Here the goal is a density of states near the Fermi level of 0.67 states/eV per atom for Hf2NbN3 (Immm), to within 0.01 states/eV per atom, by adjusting the thickness of a film with (001) faces. I did the calculations with revPBE in SIESTA. The structures were relaxed beforehand with PBEsol, not with the method used for these values. Runs are only possible at 4.7, 9.5, 14.2 and 19 Å, so I'll stick to those.

My first run was at 9.5 Å, which gives 0.49 states/eV per atom. This is below the target, but one run isn't enough to know where to go, so the second run was at 19 Å, giving 0.39 states/eV per atom. Wrong direction. Going to 4.7 Å, on the other side, gives 0.67 states/eV per atom. That meets the target within the tolerance, after three runs.